Which of the crystals of two elements has the wanted mean nearest-neighbour distance

Which of 12 crystals of two elements has a mean nearest-neighbour distance of 2.81 Å, within 0.02 Å? To find out, I calculated the mean nearest-neighbour distance with PBE+SOC in VASP for one candidate after another.

Each candidate is listed below with its mean atomic mass, known in advance.

| candidate | structure | mean atomic mass (u) |
|---|---|---|
| ZrB2 | P6/mmm | 37.6 |
| Ta3Ag | Cu3Au type | 162.7 |
| TiRu | CsCl type | 74.5 |
| W2Mo | I4/mmm | 154.5 |
| In2Pt | antifluorite | 141.6 |
| GaAs | zinc blende | 72.3 |
| MgTe | wurtzite | 76.0 |
| SiGe | NiAs type | 50.4 |
| WC | WC type | 97.9 |
| NbRu | CsCl type | 97.0 |
| AlP | zinc blende | 29.0 |
| GeS | rock salt | 52.3 |

The choice of candidates follows earlier results for crystals of two elements: there, those whose mean atomic mass is higher mostly have a mean nearest-neighbour distance that is larger as well.

The first candidate was SiGe. Its mean nearest-neighbour distance came out as 2.64 Å.

That is too low, so I moved to a crystal with a higher mean atomic mass: MgTe, at 76.0 u. It gave 2.82 Å.

That matches the target of 2.81 Å within the tolerance, which makes this crystal the one sought. The search took two runs.